**Finding a crystal with a set density among crystals that contain tellurium**

We are looking among 10 crystals that contain tellurium for one with a density of 7.02 g/cm³, to within 0.10 g/cm³. Each candidate is calculated separately with r2SCAN in the unnamed plane-wave code.

Below is the mean atomic mass of each candidate, known before the search starts.

```
candidate	mean atomic mass (u)
Zn3Cd2Te3Se2 (R3m)	96
ZnBe3Te2S2 (R3m)	51
InTlTe2 (I4/mcm)	144
Mg5CdTe6 (Pm)	83
AlInAg2Te4 (P222_1)	108
Y4As2Te3 (P-43m)	99
ZnCd3Te2Se2 (P3m1)	102
Hg4Te2SeS (P4/mmm)	146
La4TeSO4 (Cmmm)	78
Ga2Cu2TeS3 (C2)	61
```

Among crystals that contain tellurium, a higher mean atomic mass mostly goes with a higher density, according to earlier results. This tells us where to look first.

For Y4As2Te3, the first candidate, the density is 4.30 g/cm³. Too low. The next candidate is Hg4Te2SeS, with a higher mean atomic mass of 146 u, and it gives 9.53 g/cm³. To bring the value down we choose a lower mean atomic mass: ZnCd3Te2Se2 has 102 u and gives 5.57 g/cm³. A straight line through the last two results puts the target at a mean atomic mass of about 118 u. Of the candidates left, AlInAg2Te4 comes nearest (108 u), and it gives 5.56 g/cm³. The result for AlInAg2Te4 moved away from the target, against the rule of thumb, so the mean atomic mass is not all that counts. We carry on with the search. To bring the value up we choose a higher mean atomic mass: InTlTe2 has 144 u and gives 6.99 g/cm³. That meets the target of 7.02 g/cm³ within the tolerance, and the search stops here.